## Matching a wanted mean nearest-neighbour distance across crystals that contain nitrogen

Calculations with PET-OMAD-S in UPET 0.3.1, one candidate at a time, look for a mean nearest-neighbour distance of 1.27 Å within 0.02 Å among 12 crystals that contain nitrogen. Known mean atomic mass of each candidate:

<table>
<tr><th>candidate</th><th>mean atomic mass (u)</th></tr>
<tr><td>SiC2N4 (Pn-3m)</td><td>15.45</td></tr>
<tr><td>Sc3InN4 (C2/m)</td><td>38.21</td></tr>
<tr><td>YAl2GaN4 (C2/m)</td><td>33.58</td></tr>
<tr><td>Zr2Hf2CN3 (Imm2)</td><td>74.18</td></tr>
<tr><td>HfWN2 (Cm)</td><td>97.59</td></tr>
<tr><td>Sc3GaN4 (Cmmm)</td><td>32.58</td></tr>
<tr><td>YSc2In3N6 (C2/m)</td><td>50.61</td></tr>
<tr><td>Ga2InBi3N6 (P3m1)</td><td>80.44</td></tr>
<tr><td>YScB2N4 (P4/mmm)</td><td>26.44</td></tr>
<tr><td>Al2GaBP2N2 (Pm)</td><td>28.06</td></tr>
<tr><td>Zr3Si3N8 (R-3m)</td><td>33.57</td></tr>
<tr><td>TaNb4CN4 (P3m1)</td><td>62.06</td></tr>
</table>

The search is guided by earlier results for crystals that contain nitrogen: where the mean atomic mass is higher, the mean nearest-neighbour distance is mostly larger as well. For TaNb4CN4, the first candidate, mean nearest-neighbour distance is 2.21 Å. The result is too high, which points to a lower mean atomic mass. The next candidate is therefore SiC2N4, with a mean atomic mass of 15.45 u, and it gives 1.27 Å. Close enough to 1.27 Å, so this is the crystal sought.